This search looks for the thickness of a film with (11-20) faces that gives GaAlN2 (R3m) an electron affinity of 3.764 eV, within 0.007 eV. All runs use PBEsol in the unnamed code. Only a fixed set of settings is available for runs, namely 4.7, 6.3, 7.8 and 9.4 Å.

The first run, at 9.4 Å, gives 3.704 eV.

With the first run at one end of the range and its value too low, the remaining choices all lie on one side. Running 7.8 Å gives 3.768 eV.

That lands within the tolerance, so we are done after two runs.